# Effect of pressure on the volume per atom of Zn6Te2Se3S (P3m1)

The question is which pressure brings the volume per atom of Zn6Te2Se3S (P3m1) to 23.649 Å³, within 0.090 Å³. It is answered with PBE in VASP 6.6.1. The data set covers 0, 1.5, 3 and 4.5 GPa and no other settings.

First run: at 0 GPa, 24.930 Å³.

The current value is too high. The next setting is 1.5 GPa, because pressure lowers the volume per atom. The result is 24.267 Å³.

A linear estimate from the last two runs gives about 2.9 GPa. We run at the nearest setting, 3 GPa, and get 23.689 Å³.

This matches the target of 23.649 Å³ within the tolerance. The search stops after three runs.